## The lattice parameter a of AlNi (CsCl type) as a function of share of Ni replaced by Ag

The aim here is to find the share of Ni replaced by Ag at which the lattice parameter a of AlNi (CsCl type) reaches 3.20 Å, within 0.02 Å. The calculations use PBEsol in the unnamed code. The settings available for the runs were 0, 25, 50, 87.5 and 100 %, and no others.

Starting with 25 %, we get 2.94 Å. This is too low, but a single point does not show the direction, so we make a second run at 0 %. The result is 2.86 Å. Since the result moved away from the target, we try the other side at 87.5 %. The result is 3.14 Å. The step helped but fell short, so we push on to 100 %. The result is 3.19 Å. The result is within the tolerance, so the search is complete after four runs in total.